This memo reports a search for the isotropic strain at which BN (zinc blende) has a volume per atom of 5.95 Å³, to within 0.04 Å³. All runs use PBE in the unnamed code. Runs are available only at -5.06, -4, -1.83 and 0 %.

Run 1 was made at -4 % and gave 5.26 Å³.

At this stage the value is too low. Given that a stretched lattice has more volume per atom, -1.83 % is the setting to try. It returns 5.63 Å³.

A straight line through the last two runs reaches the target at about 0.0 %. The nearest available setting is 0 %, which gives 5.95 Å³.

The result meets the target (5.95 Å³) within tolerance. Search complete.